Calculations with r2SCAN+SOC, performed in the unnamed plane-wave code for one candidate at a time, are used to find which of 8 crystals of space group P4mm has a Fermi velocity of 2.70 ×10⁵ m/s to within 0.05 ×10⁵ m/s.

For each candidate, the volume per atom is available from earlier calculations. The values are as follows.

| candidate | volume per atom (Å³) |
|---|---|
| TiCuRhW | 14.34 |
| VIrRuGe | 13.71 |
| TiCuRuW | 14.32 |
| TiCuPtW | 14.77 |
| TiIrRuW | 15.04 |
| TiAgRuW | 15.89 |
| IrRuSiGe | 13.49 |
| TiCuIrW | 14.49 |

In earlier results for crystals of space group P4mm, the crystals with a larger volume per atom mostly have a lower Fermi velocity. The search makes use of this.

TiCuPtW is calculated first. Its Fermi velocity is 2.23 ×10⁵ m/s. This is too low, so a crystal with a smaller volume per atom is taken next. The choice is TiCuRhW, with a volume per atom of 14.34 Å³, and it gives 2.71 ×10⁵ m/s. It is thus the crystal that was sought, and the search ends here.